I wanted one of 11 crystals of four elements with a net spin moment per atom of 0.51 μB, within 0.04 μB. The candidates were calculated one by one with AM05 in VASP. Earlier calculations give the following mean nearest-neighbour distance for the candidates:

| candidate | structure | mean nearest-neighbour distance (Å) |
|---|---|---|
| Rb2LiFeF6 | P-3m1 | 2.17 |
| ScFeBi2O6 | R3 | 2.06 |
| TiNbAl2Co4 | P4/mmm | 2.52 |
| K2LiFeH6 | P4/mmm | 1.91 |
| FeCo3Ni3Pt | P4mm | 2.47 |
| Mn2CoRhGe2 | P-6m2 | 2.42 |
| MnAlNiSn | F-43m | 2.69 |
| MnFe2PdPt2 | P4/mmm | 2.65 |
| CaLa2MnO6 | R-3 | 2.03 |
| Mn2NiPd3Ge3 | Amm2 | 2.52 |
| CoNiCu3Pt | P4mm | 2.49 |

Earlier results for crystals of four elements show that a larger mean nearest-neighbour distance mostly goes with a larger net spin moment per atom, so that's a useful guide for picking the next candidate.

I started with MnFe2PdPt2, which gives 1.75 μB. Too high. Moving to a smaller mean nearest-neighbour distance, the next candidate is K2LiFeH6 (1.91 Å), which gives 0.19 μB. Drawing a straight line through the previous two points, the target should be near a mean nearest-neighbour distance of 2.06 Å. The nearest remaining candidate is ScFeBi2O6, at 2.06 Å, which gives 0.50 μB. This one meets the target of 0.51 μB, so the search ends here after three runs.